We screen 10 crystals of space group I-4m2 that contain arsenic for a maximum zone-centre phonon frequency without LO shift of 230 cm⁻¹, with a tolerance of 7 cm⁻¹. Each calculation uses PET-OMAD-S in UPET 0.3.1 and treats a single candidate.

For each candidate, the bulk modulus is known from previous calculations. These values are shown below.

```
candidate  bulk modulus (GPa)
GaIn2AsP2                  65
Al3SbAs2                   60
GaIn2As3                   56
In3SbAs2                   48
In3As2P                    56
In5Sb3As2                  46
B3SbAs2                   120
Ga3SbAs2                   57
AlGa2As2P                  69
Ga2InAsP2                  68
```

Among crystals of space group I-4m2 that contain arsenic, those with a higher bulk modulus mostly have a higher maximum zone-centre phonon frequency without LO shift, according to earlier results. The search uses this trend.

We start with GaIn2AsP2, which gives 324 cm⁻¹. This exceeds the target. The next candidate has a lower bulk modulus. We choose In3SbAs2, with 48 GPa, which yields 202 cm⁻¹. The value lies below the target, so we move to a higher bulk modulus. GaIn2As3 has 56 GPa and gives 235 cm⁻¹. This crystal is therefore the one sought, and the search ends.